Using UPET 0.3.1 with PET-OMat-S+D3(BJ), we determine the biaxial strain in the (10-10) plane at which the mean nearest-neighbour distance of Zn2BeS3 (P3m1) comes to 2.2244 Å, allowing a tolerance of 0.0010 Å. Runs are limited to 0, +1, +2 and +3 %, and no intermediate settings are available.

The first run, at 0 %, gives 2.2048 Å.
So far the value is too low. It is known that stretching a crystal usually moves its atoms apart. The search therefore moves to +1 %, which gives 2.2109 Å.
Drawing a straight line through the two most recent points gives about +3.2 % for the target. The closest setting we can use is +3 %, and it yields 2.2244 Å.
This lies within the tolerance, and the search is complete after three runs in total.